**Matching a required electron affinity within films that contain silicon**

The task is to find, among 12 films that contain silicon, one whose electron affinity equals 2.49 eV within 0.10 eV. Each candidate is calculated in turn with CP2K 2026.2 at the LDA level. The table below lists the candidates together with their band gap, as obtained in earlier calculations.

```
candidate        crystal structure                    film  band gap (eV)
Si2Ge3Sn(010)                 Imm2        18.0 Å, H-capped          0.504
SiC(10-10)                wurtzite        10.7 Å, H-capped          2.672
SiGe(110)              zinc blende         7.9 Å, H-capped          1.219
SiGeN2O(100)                  P2_1                  19.1 Å          3.334
Si2Ge(11-20)                  P3m1         7.8 Å, H-capped          1.193
Si15P2N18(0001)                  –   7 Å, P at the surface          1.412
SiGe5(100)                    Imm2         4.0 Å, H-capped          2.150
Si3Se2O4(100)                    –  8 Å, Se at the surface          3.811
SnSiO4(100)                 Pmn2_1                   7.4 Å          0.535
Si2Ge2SnC(100)                Imm2                   3.6 Å          0.934
Zr3Si3S4O8(001)                  –   8 Å, S at the surface          1.255
Si3Ge(100)                    Fmm2         7.8 Å, H-capped          1.288
```

Earlier results for films that contain silicon show that a larger band gap mostly goes with a smaller electron affinity. This is used to guide the choice of candidates. For SiGe(110), the first candidate, an electron affinity of 3.16 eV is calculated. As the value lies above the target, SiGe5(100) is selected, having a larger band gap of 2.150 eV. It gives 2.49 eV. The target, 2.49 eV, is met by this crystal, which is therefore the one sought.